Goal: among 9 crystals of four elements, find one with a longitudinal speed of sound of 4.6 km/s (tolerance 0.1 km/s). Each candidate is calculated separately in UPET 0.3.1 at the PET-OMAD-S level.

The mean atomic mass, already known, is listed for each candidate:

| candidate | structure | mean atomic mass (u) |
|---|---|---|
| Zr3Hf3RuN7 | I4mm | 72.0 |
| Bi4TeSeO4 | Cmmm | 110.6 |
| In4SbAsP2 | Cm | 89.7 |
| Mg2GaIn3O8 | R-3m | 42.2 |
| Al2In3Sb3P2 | Imm2 | 82.6 |
| ZrHfTi2S8 | C2/m | 51.8 |
| GaIn4BSb6 | Cm | 105.9 |
| Zn3CdTe3Se | R3m | 96.3 |
| AlGaHgS4 | I-4 | 60.8 |

For crystals of four elements, earlier results link a higher mean atomic mass with a lower longitudinal speed of sound in most cases. Candidates are picked with this in mind.

Beginning with Zn3CdTe3Se gives 3.7 km/s.

To bring the value up, Al2In3Sb3P2 is chosen (mean atomic mass 82.6 u, lower). Result: 4.2 km/s.

On a linear estimate, the required mean atomic mass is about 71.6 u. The nearest remaining crystal, Zr3Hf3RuN7 with 72.0 u, gives 6.5 km/s.

After three runs, still no crystal found. Target: 4.6 km/s. Going by the results and the search rule, the mean atomic mass of the wanted crystal should lie between 72.0 u and 82.6 u. None of the remaining candidates lies there. The nearest result was that of Al2In3Sb3P2, 4.2 km/s.